Take 10 films that contain mercury. We're looking for a band gap of 1.4 eV, to within 0.1 eV. We compute one candidate at a time, with r2SCAN in VASP.

Each candidate has a known mean nearest-neighbour distance from earlier calculations. They are listed below.

| candidate | crystal structure | film | mean nearest-neighbour distance (Å) |
|---|---|---|---|
| CaHg(110) | CsCl type | 10.5 Å | 3.21 |
| KHg2(110) | Imma | 6.5 Å | 3.21 |
| KHgSe(001) | C2/m | 14.5 Å | 2.94 |
| HgPt3(111) | Cu3Au type | 9.3 Å | 2.79 |
| HgS(110) | zinc blende | 16.7 Å | 2.50 |
| CdHgSeS(11-20) | R3m | 6.4 Å | 2.53 |
| ZnCdHgTe3(010) | Imm2 | 6.7 Å | 2.71 |
| MgHgTeSe(11-20) | R3m | 8.9 Å | 2.63 |
| ZnHgSeS(11-20) | P3m1 | 6.1 Å | 2.36 |
| Cd2HgS3(11-20) | P3m1 | 6.2 Å | 2.49 |

Here is a useful trend. Among films that contain mercury, when the mean nearest-neighbour distance is larger, the band gap is mostly smaller. Earlier results show this. We follow it.

For CaHg(110), the band gap is 0.0 eV. That's our starting point. The value is too low, so we move to a smaller mean nearest-neighbour distance. We take MgHgTeSe(11-20) (2.63 Å) and get 1.8 eV. From the last two points, a straight line gives a mean nearest-neighbour distance of roughly 2.76 Å. HgPt3(111) is closest among the rest, at 2.79 Å. We get 0.0 eV. The straight line through the last two results hits the target near 2.67 Å in mean nearest-neighbour distance. Of the crystals left, ZnCdHgTe3(010) is nearest, with 2.71 Å. It comes out at 1.5 eV. This crystal fits. The search ends here.